Which of 11 crystals of two elements attains an effective hole mass of 1.908 mₑ, within a tolerance of 0.060 mₑ? Candidates are calculated in turn, at the r2SCAN+D3(BJ) level in GPAW 26.7.0. For each candidate the band gap has been computed before, and the results are set out here.

| candidate | structure | band gap (eV) |
|---|---|---|
| ZrS2 | P6_3mc | 1.269 |
| AsS | P2_1/c | 1.789 |
| SO2 | Aea2 | 2.845 |
| PBr3 | P6_3 | 3.291 |
| CuBr | zinc blende | 0.903 |
| AgCl | rock salt | 1.430 |
| CaF2 | fluorite | 8.064 |
| BN | zinc blende | 5.016 |
| Bi2Se3 | R-3m | 0.589 |
| WS2 | R3m | 1.157 |
| MgCl2 | CdI2 type | 6.422 |

Which candidate to try is decided with reference to crystals of two elements, for which earlier work shows that a larger band gap is mostly accompanied by a larger effective hole mass.

The calculation for BN, the first candidate, yields 0.503 mₑ. As the result falls short of the target, the next candidate should have a larger band gap. MgCl2, with 6.422 eV, yields 1.248 mₑ. The two most recent results, taken as lying on a straight line, indicate a band gap of approximately 7.668 eV. CaF2, with 8.064 eV, is closest to this and yields 1.958 mₑ. The target of 1.908 mₑ is matched to within the tolerance, and the search among the crystals stops here.